The question is simple: for which share of Si replaced by Ge does the density of Si3N4 (Fd-3m) come to 3.9 g/cm³, within a margin of 0.1 g/cm³? Calculations with PBE in GPAW supply the answer. Only certain settings are open to the calculations here, namely 0, 16.7, 66.7, 83.3 and 100 %.

At 83.3 %, the starting point, the result is 6.0 g/cm³. So far the value is too high, and with a single run there is no telling which direction helps. At 16.7 %, the second run gives 4.4 g/cm³. We are heading the right way but have not gone far enough, so 0 % comes next. It gives 3.9 g/cm³. That lies within the tolerance, and no further runs are needed.